Finding a crystal with a chosen maximum zone-centre phonon frequency without LO shift among crystals of space group Pmm2

Among 11 crystals of space group Pmm2, we are looking for one whose maximum zone-centre phonon frequency without LO shift is 645.9 cm⁻¹, to within 20.0 cm⁻¹. Each candidate is calculated in turn with r2SCAN in the unnamed plane-wave code.

For each candidate, the volume per atom is already known from earlier calculations. The values are collected in the following table.

```
candidate,volume per atom (Å³)
Al3InAs4,24.13
BeCdTeSe,25.43
Ga2In2Sb3As,30.30
TaWN2,10.46
ZrTiPb2O6,13.84
GaIn3As4,26.96
Ge2SnPb,30.30
HfTiPb2O6,13.60
AlInAsP,24.18
VWC2,9.84
Zn4SeS3,20.32
```

We can use what earlier results tell us about crystals of space group Pmm2. In these, the ones with a larger volume per atom mostly have a lower maximum zone-centre phonon frequency without LO shift, and this steers the search. The first candidate is TaWN2, and its maximum zone-centre phonon frequency without LO shift comes out at 603.4 cm⁻¹. The value lies below the target, so we turn to VWC2, whose volume per atom of 9.84 Å³ is smaller. It comes out at 648.6 cm⁻¹. So this crystal is the one we were searching for, and we can stop here.